### Which of the crystals of space group Pmmm has the wanted Young's modulus

We look for a crystal among 10 crystals of space group Pmmm with a Young's modulus of 201.98 GPa. A result within 6.00 GPa counts. Each candidate is calculated on its own with MACE-MPA-0 in MACE 0.3.16.

Below is the volume per atom of each candidate. These numbers are from earlier calculations.

| candidate | volume per atom (Å³) |
|---|---|
| NbVSi2 | 14.525 |
| Hf4AlGaPt2 | 18.287 |
| HfWSn2O8 | 12.685 |
| NiCu2Pd3Sn2 | 15.277 |
| HfTiSiSnO8 | 11.124 |
| ZrHfGeSnO8 | 12.167 |
| TaAlB4 | 8.860 |
| BaSrHfTiO6 | 13.593 |
| Fe2Co3Ag3 | 13.875 |
| Al7Ag | 16.582 |

The choice was guided by earlier results for crystals of space group Pmmm. In that group, those with a larger volume per atom mostly have a lower Young's modulus.

We start with TaAlB4. The result is 369.66 GPa. That value is too high. We move to a larger volume per atom and take Fe2Co3Ag3, whose volume per atom is 13.875 Å³. The result is 143.88 GPa. A linear estimate from the last two results gives a volume per atom of about 12.584 Å³. HfWSn2O8 is the closest of the remaining candidates, with 12.685 Å³. It gives 200.65 GPa. The value is close enough to 201.98 GPa. This crystal is the answer.